Finding a given band gap among crystals of space group P-4m2

The task is to find, among 13 crystals of space group P-4m2, one with a band gap of 1.481 eV, within 0.060 eV. Candidates are calculated one by one with WC in GPAW. Before these calculations, the structures had been relaxed with PBEsol.

Already known for all candidates is the mean atomic mass, listed here:

| candidate | mean atomic mass (u) |
|---|---|
| Al2GaIn3As6 | 76.47 |
| AlInP2 | 50.94 |
| MgHgS2 | 72.25 |
| TaAlO4 | 45.32 |
| MnFeCo3Ni3 | 57.96 |
| GaInBi2 | 150.63 |
| GaInAs2 | 83.60 |
| GaInP2 | 61.62 |
| GaInSb2 | 107.02 |
| CdZnS2 | 60.48 |
| MnFeNi3Pt3 | 109.01 |
| HgSnS2 | 95.86 |
| BeHgS2 | 68.43 |

Among crystals of space group P-4m2, those with a higher mean atomic mass mostly have a smaller band gap. We use this trend to choose the next candidate.

1. For the first candidate, MgHgS2, the band gap is 1.024 eV.
2. The value falls short. A lower mean atomic mass should help, so MnFeCo3Ni3 (57.96 u) is next. It gives 0.000 eV.
3. Contrary to the rule of thumb, MnFeCo3Ni3 moved the result away from the target. The mean atomic mass does not account for everything. More candidates follow. Since the result is too low, the next choice is TaAlO4, with a lower mean atomic mass of 45.32 u. The calculation gives 3.018 eV.
4. The last two results, joined by a straight line, suggest a mean atomic mass of about 51.76 u. Next is AlInP2, whose mean atomic mass of 50.94 u comes nearest. It gives 1.519 eV.

This crystal meets the target. No further candidates are needed.